Search for K2NaBiF6 (P4/mmm): at what pressure is the band gap equal to 3.232 eV, within 0.008 eV? Each run is a PBEsol calculation in VASP 6.6.1. Runs are available only at 0, 1.5, 3 and 6 GPa.

First run: 0 GPa, giving 3.310 eV.

First run: extreme setting, value too high. Remaining settings lie on one side. Run at 1.5 GPa gives 3.269 eV.

The last two runs, joined by a straight line, point to about 2.9 GPa. The closest available setting is 3 GPa, which gives 3.231 eV.

That is close enough to 3.232 eV. Search done after three runs.